At what pressure would the lattice thermal conductivity at 300 K of Ca3BiN (Pm-3m) reach 5.45 W/(m K), within 0.08 W/(m K)? Calculations with PBEsol in Quantum ESPRESSO were used to find out. Only a fixed set of settings was available for the simulations: 0, 0.5, 1 and 2 GPa.

The first run, at 0 GPa, gave 4.88 W/(m K). Since the first run, at one end of the settings, had landed too low, the remaining candidates all lay on one side of it. The calculation at 1 GPa followed and returned 5.29 W/(m K). Since the last step had not gone far enough, a run at 2 GPa followed. It gave 5.69 W/(m K). Although 5.45 W/(m K) fell between the values for 1 GPa and 2 GPa, neither was within the tolerance, and no setting lay between them. 1 GPa was the closer, giving 5.29 W/(m K). A straight-line estimate between the pair placed the target at about 1.40 GPa.